Which of these 11 crystals that contain yttrium has an effective electron mass of 0.77 mₑ, within 0.02 mₑ? To find out, I calculate the effective electron mass for one candidate at a time with r2SCAN in the unnamed code.

We already have the band gap of each candidate from earlier calculations. I have listed them here:

```
candidate   structure  band gap (eV)
Li2YInO4        I-4m2            3.2
YInO3             R3c            3.3
LuYAl2O6         Pmma            5.1
YSc3Al2N6          C2            0.9
Y2Au2SO3           Pm            2.7
YScSi2O7         C2/c            5.0
YAl2BiO6          R32            3.2
YSc3InN5         Imm2            1.0
Y2Sc5InN8      P4/mmm            0.6
YSc2In3N6        I4mm            1.0
GdY3Ga4O12         Pm            4.8
```

The choice was guided by earlier results for crystals that contain yttrium, where those with a larger band gap mostly had a larger effective electron mass. First came YAl2BiO6. Its effective electron mass came out at 0.38 mₑ. The result lies below the target. The next candidate was YInO3, with a larger band gap of 3.3 eV, and it gave 0.39 mₑ. Too low, so the search moved to a larger band gap. The next candidate, GdY3Ga4O12 with 4.8 eV, gave 0.48 mₑ. That is too low, so the next candidate has a larger band gap: LuYAl2O6, with 5.1 eV. It gave 0.78 mₑ. Since that is close enough to 0.77 mₑ, this crystal is the one the search was meant to find, and the search ends after four runs.